## Screening crystals of space group R3c that contain oxygen by band gap

The question: which of 13 crystals of space group R3c that contain oxygen has a band gap of 7.552 eV, within 0.100 eV? The band gap is calculated with PBE0 in VASP 6.6.1, one candidate at a time. These calculations use structures that were relaxed with PBEsol.

The candidates and their known mean atomic mass:

```
candidate,mean atomic mass (u)
HfZnO3,58.37
ScAlO3,23.99
GaInO3,46.51
MgTiO3,24.03
YGaO3,41.33
ScGaO3,32.54
AlGaO3,28.94
LiTaO3,47.18
LiNbO3,29.57
MgSiO3,20.08
AlBiO3,56.79
CdTiO3,41.65
TiZnO3,32.25
```

Earlier results for crystals of space group R3c that contain oxygen show a trend. Those with a higher mean atomic mass mostly have a smaller band gap. We use this to guide the choice. We calculate ScGaO3 first. Its band gap is 6.431 eV. Too low. The next choice is MgSiO3, whose mean atomic mass is lower, at 20.08 u. Its result is 8.142 eV. Linear estimate from the last two results: mean atomic mass about 24.38 u. Closest remaining candidate MgTiO3 (24.03 u) gives 5.777 eV. Drawing a straight line through the last two results gives about 21.07 u for the mean atomic mass. Of those left, ScAlO3 (23.99 u) is nearest: 7.500 eV. This crystal is the one sought. The search took four runs.